Locating the pressure that yields the required lattice parameter c in TiTaRu2 (P4/mmm)

This entry records a search for the pressure that brings the lattice parameter c of TiTaRu2 (P4/mmm) to 6.2885 Å, with a tolerance of 0.0030 Å. Each run uses PBE in VASP. Runs can be carried out at 0, 2, 4 and 8 GPa, and nowhere in between.

The search begins at 0 GPa, which gives 6.3164 Å. At this stage the result is too high. It is known that pressure usually shortens the lattice parameters, so the search moved to 4 GPa, which gave 6.2871 Å. This meets the target within the tolerance, so the search is complete after two runs. An interpolation between the runs puts the point of exactly 6.2885 Å at roughly 3.81 GPa.